Which of these 15 crystals that contain potassium reaches an effective hole mass of 2.0 mₑ? A miss of up to 0.1 mₑ is allowed. We compute the effective hole mass of one candidate after another, using PBEsol in VASP.

Below is the minimum direct gap for each candidate. These values come from earlier calculations.

```
candidate	minimum direct gap (eV)
KTlBr2 (P-3m1)	3.1
KNa4LiSb2 (R-3m)	0.5
K2IBr (P4/mmm)	4.0
KYHf2O6 (Amm2)	4.4
K3PCl6 (Fm-3m)	2.9
KYSe2 (R-3m)	2.6
K2YTe2F (Cmmm)	1.4
KTlO (C2/m)	1.7
KN3 (P4/mmm)	3.5
KCuAgI3 (Pmm2)	1.5
K2Y2S3O (Pm)	2.2
K2MoO4 (spinel)	4.6
KYSn2O6 (Amm2)	2.2
KLiHgTe2 (I-4m2)	0.5
K4BrCl3 (R-3m)	4.5
```

For crystals that contain potassium, earlier results link minimum direct gap and effective hole mass. Where the minimum direct gap is larger, the effective hole mass is mostly larger too. That steers the search.

1. We begin with KCuAgI3. It gives 0.7 mₑ.
2. That is too low. So we pick a crystal with a larger minimum direct gap: K2IBr, whose minimum direct gap is 4.0 eV. It gives 1.0 mₑ.
3. The value falls short. We choose K2MoO4 next, since its minimum direct gap, 4.6 eV, is larger. It gives 2.9 mₑ.
4. Drawing a straight line through the last two results suggests a minimum direct gap of about 4.3 eV. Next is KYHf2O6, which comes nearest with 4.4 eV. It returns 1.6 mₑ.
5. The result is below the target. We move to K4BrCl3, with a larger minimum direct gap of 4.5 eV. Its result is 2.1 mₑ.

That matches 2.0 mₑ. The search ends after five runs.